## Choice of a crystal among crystals of space group Pmm2 by formation energy

The task is to find, among 11 crystals of space group Pmm2, one with a formation energy of −2.240 eV/atom within 0.100 eV/atom. Candidates are calculated one by one with PBE in CP2K. The mean atomic mass of each candidate is already known:

| candidate | mean atomic mass (u) |
|---|---|
| Li4Hf2TaV | 77.08 |
| Si3GeO8 | 23.74 |
| Hf3TiSe8 | 101.26 |
| ZrTiH2 | 35.28 |
| Ag2Pt2WMo3 | 134.70 |
| Ti2NbNiSi8 | 39.33 |
| AlGaSbAs | 73.35 |
| GaIn3BiP3 | 89.51 |
| Hf3TiO8 | 59.28 |
| Hf3TiS8 | 69.98 |
| SrTiSeO2 | 49.29 |

The search is guided by a trend seen in earlier results for crystals of space group Pmm2: where the mean atomic mass is higher, the formation energy is mostly higher as well. First comes AlGaSbAs. Its formation energy is −0.277 eV/atom. The value is too high. With a lower mean atomic mass of 23.74 u, Si3GeO8 is next and gives −2.262 eV/atom. This is the crystal that was looked for, and the search stops here.